The aim here is to find the pressure at which the lattice parameter a of TiWN2 (R-3m) reaches 2.9803 Å, within 0.0006 Å. This is done with calculations using PBEsol in SIESTA 5.4.2. Only a fixed set of settings is available for the runs, namely 0, 1.5, 3 and 4.5 GPa.

The search starts at 0 GPa, where the result is 2.9847 Å. Because pressure usually shortens the lattice parameters, and the value at this point is too high, it makes sense to move to 3 GPa. This run gave 2.9761 Å. A straight line through the last two runs reaches the target at about 1.5 GPa. The nearest setting available is 1.5 GPa, which gives 2.9803 Å. This is within the tolerance of the target, so the search ends here.